This search asks which of 12 point defects in crystals that contain germanium reaches a maximum gap near the Fermi level of 0.33 eV, within 0.04 eV. The maximum gap near the Fermi level is computed for a single candidate at each step, with r2SCAN in GPAW 26.7.0.

For each candidate, the change in volume per atom is known from earlier calculations and appears below.

```json
[
  {"candidate": "Si3Ge", "crystal structure": "Cm", "defect": "25% As", "change in volume (%)": -0.279},
  {"candidate": "ZnGeP2", "crystal structure": "I-42d", "defect": "10% Au", "change in volume (%)": 0.443},
  {"candidate": "Si5Ge", "crystal structure": "Cmc2_1", "defect": "25% P", "change in volume (%)": -1.131},
  {"candidate": "SiGe3", "crystal structure": "P3m1", "defect": "Al-doped, cell of 36 atoms", "change in volume (%)": 0.399},
  {"candidate": "Si5Ge7", "crystal structure": "P3m1", "defect": "Sb-doped, cell of 36 atoms", "change in volume (%)": 1.862},
  {"candidate": "Si7Ge", "crystal structure": "Pm", "defect": "7.14% P", "change in volume (%)": -0.995},
  {"candidate": "SiGe3O8", "crystal structure": "P2/m", "defect": "12.5% F", "change in volume (%)": 7.986},
  {"candidate": "Si5Ge3", "crystal structure": "Cm", "defect": "Ga-doped, cell of 32 atoms", "change in volume (%)": 0.439},
  {"candidate": "SiGe9", "crystal structure": "I-4", "defect": "P-doped, cell of 40 atoms", "change in volume (%)": 1.031},
  {"candidate": "Si2GeSnO8", "crystal structure": "Pm", "defect": "6.25% F", "change in volume (%)": 4.065},
  {"candidate": "SiGe6", "crystal structure": "R-3m", "defect": "Sb-doped, cell of 42 atoms", "change in volume (%)": 1.804},
  {"candidate": "SiGe", "crystal structure": "wurtzite", "defect": "12.5% As", "change in volume (%)": 0.168}
]
```

For point defects in crystals that contain germanium, earlier results suggest a simple guide: a larger change in volume per atom usually comes with a larger maximum gap near the Fermi level.

The first candidate is SiGe3O8 with 12.5% F, with a maximum gap near the Fermi level of 1.03 eV. With the result above the target, the next choice is Si2GeSnO8 with 6.25% F, which has a smaller change in volume per atom of 4.065 %. Its result is 2.67 eV. This time the rule of thumb fails: Si2GeSnO8 with 6.25% F takes us further from the target, which shows that the change in volume per atom alone does not decide the outcome. We continue. Since the result is above the target, we pick a crystal with a smaller change in volume per atom, namely Si5Ge with 25% P (-1.131 %). It gives 0.20 eV. Drawing a straight line through the two latest results suggests a change in volume per atom of about -0.858 %. The closest remaining candidate is Si7Ge with 7.14% P (-0.995 %), which gives 0.23 eV. With the result below the target, the next choice is Si3Ge with 25% As, which has a larger change in volume per atom of -0.279 %. Its result is 0.36 eV. This is close enough, so the search ends with this crystal after five runs.